## Controlling the density of AlGa3O6 (R3) with the biaxial strain in the (0001) plane

Using VASP with PBE, we search for the biaxial strain in the (0001) plane at which the density of AlGa3O6 (R3) equals 5.51 g/cm³ to within 0.01 g/cm³. We are restricted here to a fixed set of settings, namely -1, 0, +1 and +2 %.

The first run, at 0 %, gives 5.66 g/cm³. We know that stretching a crystal usually lowers its density. With the current value too high, this points to +2 % as the next setting, and the run there gives 5.51 g/cm³. Since this falls within the tolerance, the search ends after two runs.